The search covers 13 crystals that contain nitrogen, with the aim of finding a minimum direct gap of 6.35 eV (tolerance 0.09 eV). Candidates were calculated one after another with HSE03 in the unnamed code. The calculations used crystal structures that had been relaxed with PBEsol. The candidates and their known values of mean atomic mass are given in the table below.

```
candidate,structure,mean atomic mass (u)
ScAl2InN4,P3m1,34
LuSc4N5,I4/m,42
Sc2AlN3,P-3m1,26
Al4GaB7N12,P3m1,18
BeSiN2,Pna2_1,16
Sc4GaN5,C2/m,32
ScAlGaN3,P3m1,31
Sc4AlN5,C2/m,28
Y2ScAlN4,R3m,38
YSc2InN4,I-4m2,44
Sc2GaN3,P-3m1,34
YGa2InN4,I-4m2,50
Sc3AlBN5,Cm,24
```

Earlier results for crystals that contain nitrogen show that those with a higher mean atomic mass mostly have a smaller minimum direct gap. This trend guided the choice of candidates. For YGa2InN4, the first candidate, the calculated minimum direct gap is 1.24 eV. To raise the result, a candidate with a lower mean atomic mass was selected: BeSiN2, with 16 u. It gives 6.39 eV. This crystal meets the criterion, and the search stops here.